## Candidate search for a given transverse speed of sound among crystals that contain gallium

The question is which of 12 crystals that contain gallium reaches a transverse speed of sound of 2.109 km/s within 0.100 km/s. Calculations with SevenNet-l3i5+D3(BJ) in SevenNet 0.13.0 address one candidate at a time. The table lists the mean atomic mass of each candidate, known beforehand.

| candidate | mean atomic mass (u) |
|---|---|
| GaInAs2 (P3m1) | 83.60 |
| GaAs (zinc blende) | 72.32 |
| Ga2InP3 (P6_3mc) | 57.86 |
| BaGaBCl2O3 (P6_3/m) | 42.09 |
| YGaIn4N6 (P3) | 58.50 |
| Al2GaB3N6 (Cm) | 20.01 |
| GaN (zinc blende) | 41.87 |
| Ga3InN4 (P-43m) | 47.50 |
| AlGaBi2O6 (R3) | 61.07 |
| GaInN2 (P-4m2) | 53.14 |
| ScAl2GaO6 (P-3m1) | 26.46 |
| Ga4SbAs2P (Amm2) | 72.68 |

Guide for the choice: in earlier results on crystals that contain gallium, those with a higher mean atomic mass mostly had a lower transverse speed of sound. The search begins with GaAs, which gives 2.293 km/s. Above target. Ga4SbAs2P, whose mean atomic mass is higher at 72.68 u, gives 2.349 km/s. The result for Ga4SbAs2P moved away from the target, against the rule of thumb. Mean atomic mass is not all that counts. The search continues. A candidate with a higher mean atomic mass should bring the value down. The next one is GaInAs2, whose mean atomic mass is 83.60 u, and it gives 2.128 km/s. This is the crystal that was sought. The search ends.